## A target maximum zone-centre phonon frequency without LO shift among crystals of four elements

Which of the 12 crystals of four elements has a maximum zone-centre phonon frequency without LO shift of 830 cm⁻¹, within 20 cm⁻¹, is found by calculating candidates in turn with r2SCAN in the unnamed code.

Previous calculations provide the bulk modulus of all candidates. They are collected in the following table.

\begin{tabular}{lr}
\hline
candidate & bulk modulus (GPa) \\
\hline
Ba3ZrPb2O9 (P-3m1) & 137 \\
ZrHfSiGe (P4/mmm) & 119 \\
Ba3Hf2SnO9 (P4/mmm) & 167 \\
HfTiPb2O6 (P4mm) & 121 \\
V2WCN2 (P3m1) & 358 \\
Zr2TiSiO8 (Cmmm) & 240 \\
Zr4Al2CN (P-3m1) & 139 \\
ScGa2InO6 (P-3m1) & 201 \\
CuPdSnSb (P3m1) & 101 \\
Al2GaSbAs2 (P3m1) & 65 \\
SrMnSeO6 (P312) & 120 \\
TiSi2SnO8 (Cmmm) & 264 \\
\hline
\end{tabular}

Among crystals of four elements, a higher bulk modulus has mostly gone with a higher maximum zone-centre phonon frequency without LO shift in earlier results. The search uses this as a guide. The first candidate is Ba3Hf2SnO9. Its maximum zone-centre phonon frequency without LO shift comes out at 733 cm⁻¹. To raise the result, ScGa2InO6 is taken next, with a higher bulk modulus of 201 GPa. It gives 687 cm⁻¹. ScGa2InO6 breaks the rule of thumb: its result is further from the target. Other factors than the bulk modulus matter here. The search continues. To raise the result, TiSi2SnO8 is taken next, with a higher bulk modulus of 264 GPa. It gives 869 cm⁻¹. A line through the last two points meets the target at a bulk modulus of about 250 GPa. Zr2TiSiO8, with 240 GPa, lies closest and yields 826 cm⁻¹. The result is within the tolerance, so this is the crystal that was looked for.